Task: among 11 crystals of space group P4/mmm, find one with a formation energy of −0.215 eV/atom ± 0.040 eV/atom. Each candidate is calculated separately with WC in GPAW. The mean atomic mass of each candidate is already known:

| candidate | mean atomic mass (u) |
|---|---|
| Al2RhIr | 87 |
| Zr2TiIn | 86 |
| LiSbS2 | 48 |
| Zr2TiZn | 74 |
| SrCa2AsN | 51 |
| Ca2MgSbN | 48 |
| NbMoGe4 | 80 |
| SrCa2PN | 43 |
| FeNiPt2 | 126 |
| SrCa2SbN | 61 |
| Ti2InW | 99 |

The mean atomic mass serves as a guide here, since earlier results for crystals of space group P4/mmm show that a higher mean atomic mass mostly comes with a higher formation energy.

1. Starting with SrCa2PN, the formation energy comes out at −1.003 eV/atom.
2. The result is below the target. We move to a higher mean atomic mass and take Al2RhIr (87 u), which gives −0.998 eV/atom.
3. The value falls short of the target, so the next candidate has a higher mean atomic mass. FeNiPt2, at 126 u, gives −0.146 eV/atom.
4. Since that is too high, Ti2InW, with a lower mean atomic mass of 99 u, is next. Result: −0.215 eV/atom.

After four runs, Ti2InW gives −0.215 eV/atom, which meets the target.